A screen of crystals of the Cu3Au type that contain rhodium by minimum optical phonon frequency

This brief searches 10 crystals of the Cu3Au type that contain rhodium for one whose minimum optical phonon frequency is 136 cm⁻¹, to within 4 cm⁻¹. Each candidate is calculated in turn with PBEsol, using VASP 6.6.1. The mean nearest-neighbour distance of each candidate is known from earlier calculations and is listed below.

| candidate | mean nearest-neighbour distance (Å) |
|---|---|
| CrRh3 | 2.644 |
| ThRh3 | 2.878 |
| Al3Rh | 2.718 |
| Ga3Rh | 2.746 |
| VRh3 | 2.655 |
| RhRu3 | 2.665 |
| Ti3Rh | 2.795 |
| TiRh3 | 2.686 |
| ZrRh3 | 2.761 |
| NbRh3 | 2.718 |

Among crystals of the Cu3Au type that contain rhodium, a larger mean nearest-neighbour distance mostly goes with a lower minimum optical phonon frequency, according to earlier results. The search uses this to choose the next candidate. First in line is Ga3Rh, with a calculated value of 30 cm⁻¹. Too low. A smaller mean nearest-neighbour distance should help, so CrRh3 (2.644 Å) comes next and yields 169 cm⁻¹. A linear estimate based on the last two results points to a mean nearest-neighbour distance of about 2.668 Å, and RhRu3, the nearest remaining candidate at 2.665 Å, yields 129 cm⁻¹. A linear estimate from the last two results places the target near a mean nearest-neighbour distance of 2.661 Å. The closest remaining candidate is VRh3 (2.655 Å), which yields 135 cm⁻¹. The result is close enough to 136 cm⁻¹, so this crystal is the one the search was looking for.